At what biaxial strain in the (001) plane does the volume per atom of ZrHfTi2O8 (Imm2) come to 11.725 Å³, within 0.020 Å³? To find out, calculations were run with PBEsol in Quantum ESPRESSO 7.5. Calculations are available only at the settings -0.8, 0, +0.8 and +1.6 %.

At 0 %, the first calculation yields 11.457 Å³.

The value so far is too low. Since stretching a crystal usually gives it more volume, the next run used +0.8 %, which gave 11.580 Å³.

From the last two runs, a linear estimate puts the target at roughly +1.74 %. At +1.6 %, the nearest setting available, the result is 11.713 Å³.

That result is within the tolerance, and the search is complete after three runs.